# A crystal with a target minimum optical phonon frequency among crystals of space group Ima2

I searched 12 crystals of space group Ima2 for a minimum optical phonon frequency of 87.31 cm⁻¹, with a tolerance of 3.00 cm⁻¹, calculating one candidate at a time with MACE-MPA-0 in MACE 0.3.16. Here is the bulk modulus for each candidate, taken from earlier calculations:

| candidate | bulk modulus (GPa) |
|---|---|
| TiCoMo | 191.8 |
| TaNbSi | 244.3 |
| Ba2ZnBiAs | 31.7 |
| ZrWSi | 190.2 |
| HfTaSi | 188.5 |
| K2MnPI | 18.3 |
| ZrTaSi | 161.1 |
| Hf2TeS3 | 36.1 |
| MgZn2HgO4 | 96.5 |
| FeNiB | 235.1 |
| CoNiB | 246.3 |
| TiTaSi | 177.4 |

I chose the next candidate using a trend from earlier results: for crystals of space group Ima2, a higher bulk modulus mostly means a higher minimum optical phonon frequency.

The first run, on CoNiB, gives 137.06 cm⁻¹.

With the value too high, the next candidate is MgZn2HgO4, with a lower bulk modulus (96.5 GPa). It yields 27.22 cm⁻¹.

A linear estimate from the last two results gives a bulk modulus of roughly 178.5 GPa, so I went with TiTaSi (177.4 GPa), the closest left, and got 87.06 cm⁻¹.

This crystal is the one I was searching for.